At which strain along [100] under uniaxial stress does the uniaxial stress of Mo4Se7S (Pm) reach -4.37 GPa, within 0.40 GPa? We answer this with calculations using PBE+D3(BJ) in GPAW 26.7.0. One practical point before we go on: calculations can be done only at -2.4, -1.2, +1.2 and +2.4 %.

For a start, we try -1.2 %, which gives -2.22 GPa.

So far the value is too high. Here some physics helps: more stretching needs more tensile stress. Following that, we try -2.4 % and get -4.58 GPa. This falls within the tolerance, so the search is finished.